## Which of the crystals of two elements meets a target density

This search looks for a density of 5.82 g/cm³, within 0.10 g/cm³, among 11 crystals of two elements, calculating one candidate at a time with HSE06+D3 in VASP. The mean atomic mass is already known for every candidate:

| candidate | structure | mean atomic mass (u) |
|---|---|---|
| SiTe2 | C2/c | 94 |
| Al2Se5 | C2/m | 64 |
| GaTe | R-3m | 99 |
| C11F7 | C2/m | 15 |
| GaS | R-3m | 51 |
| SnS2 | R-3m | 61 |
| GaSe | R-3m | 74 |
| WS2 | P6_3/mmc | 83 |
| SnS2 | P2_1/c | 61 |
| RuO4 | C2/c | 33 |
| GaS | P6_3/mmc | 51 |

Earlier results for crystals of two elements show that a higher mean atomic mass mostly goes with a higher density. This guides the choice.

The first candidate is SnS2 (R-3m), with a density of 4.27 g/cm³.

This is too low, so the next candidate has a higher mean atomic mass: WS2, at 83 u. It gives 7.65 g/cm³.

Drawing a straight line through the two latest points gives a mean atomic mass near 71 u, so GaSe (74 u) is next. It gives 4.91 g/cm³.

The search closes here. From the results and the rule used to pick candidates, the wanted mean atomic mass lies between 74 u and 83 u, and none of the untried crystals has a value in that range. Closest so far: GaSe, with 4.91 g/cm³.